The aim is to identify, among 13 crystals of space group R3 that contain oxygen, one with a mean nearest-neighbour distance of 2.1397 Å within 0.0200 Å, and to this end the candidates are calculated one at a time with MACE-MPA-0 in MACE.

The mean atomic mass of each candidate is already known and is listed in the table below.

```
candidate	mean atomic mass (u)
LuAl6GaO12	29.9
TiIn3O6	48.8
ScGaIn6O12	49.8
GaFeBi2O6	64.0
LiTaNbHO6	37.8
CeTaPb2O6	83.1
La3ScO6	55.8
NaRu2BiO6	53.0
KNiP3O9	23.9
TiCoNiSnO6	38.0
Ti3Ag2P6TeO24	29.4
TiZn2SnO6	39.3
ScCuSn2O6	44.2
```

Among crystals of space group R3 that contain oxygen, a higher mean atomic mass has mostly gone together with a larger mean nearest-neighbour distance in earlier results, which provides a guide for the search.

The first candidate is Ti3Ag2P6TeO24, and its mean nearest-neighbour distance is calculated to be 1.6478 Å.

With the value too low, the next choice is GaFeBi2O6, which has a higher mean atomic mass of 64.0 u and gives 2.0454 Å.

Since this is too low, a crystal with a higher mean atomic mass is taken next: CeTaPb2O6, with a mean atomic mass of 83.1 u, which gives 2.1415 Å.

With this result, the crystal in question is identified as the one that was sought, after three runs in total.